For HfPt6Si6 (P6/mmm), the question is which pressure brings the mean nearest-neighbour distance to 2.475 Å, within 0.002 Å. This is answered by calculations with PBEsol in VASP 6.6.1. Runs are limited to 0, 2.5, 5 and 10 GPa, and no intermediate settings are available.

A first calculation is made at 0 GPa and gives 2.492 Å. So far the value is too high. It is known that pressure usually brings the atoms closer together. The search therefore moves to 5 GPa, which gives 2.475 Å. With this, the target of 2.475 Å is met within the tolerance, and the search stops here.